**The strain along the line at right angles to a shortest lattice vector under uniaxial stress required for a given minimum direct gap of SnO2 (single layer)**

This entry determines the strain along the line at right angles to a shortest lattice vector under uniaxial stress at which SnO2 (single layer) attains a minimum direct gap of 3.339 eV, within a tolerance of 0.008 eV. The calculations use PBEsol and were run in VASP. Calculations can be performed only at the following settings: -1, 0, +1 and +2 %.

At 0 %, the starting point, the result is 3.324 eV. This is too low. Since a single run does not show in which direction to proceed, a second run is made at +1 %. It gives 3.254 eV. The preceding step led away from the target. At -1 %, on the other side, the value obtained is 3.365 eV. The target of 3.339 eV lies between the results for the neighbouring settings -1 % and 0 %, but neither result is within the tolerance. The closer of the two is 0 %, with 3.324 eV. A straight line between the two results reaches the target at about -0.4 %.